We calculate the band gap of 15 crystals that contain magnesium with PBE in CP2K 2026.2, one candidate at a time, until one comes within 0.070 eV of 0.951 eV. From earlier calculations, the mean nearest-neighbour distance of every candidate is already known:

| candidate | structure | mean nearest-neighbour distance (Å) |
|---|---|---|
| MgSn5O6 | Cm | 2.1654 |
| MgSnSeS | R3m | 2.7819 |
| Y2MgGe2 | P4/mbm | 2.7899 |
| Mg3SeS2 | Immm | 2.6361 |
| MgSn5As4 | P-42m | 2.8936 |
| Mg2SnPCl3 | P4/mmm | 2.7443 |
| MgCu2Se2 | P-4m2 | 2.5512 |
| MgBi2 | Cmcm | 3.1674 |
| MgGeAsP | P-4 | 2.4616 |
| MgCdS2 | R-3m | 2.6834 |
| MgSi2B2 | Pnnm | 2.1015 |
| SrMgHfTiO6 | F-43m | 2.1360 |
| Mg5ZnSe6 | Cmmm | 2.7312 |
| MgTi2GeO6 | R3 | 1.9450 |
| MgZn3Se4 | I-42m | 2.5073 |

In earlier results for crystals that contain magnesium, the band gap was mostly smaller where the mean nearest-neighbour distance was larger. We use that to pick the next candidate.

To begin, we calculate MgBi2 and obtain 0.000 eV.

Below target. Going to a smaller mean nearest-neighbour distance, we calculate Mg5ZnSe6 (2.7312 Å) and get 0.537 eV.

From the last two results, a linear estimate gives a mean nearest-neighbour distance of about 2.3949 Å. MgGeAsP, at 2.4616 Å, is the closest remaining candidate, and the calculation gives 0.948 eV.

The calculation for MgGeAsP gives 0.948 eV, so the target is met. In all, three runs were needed.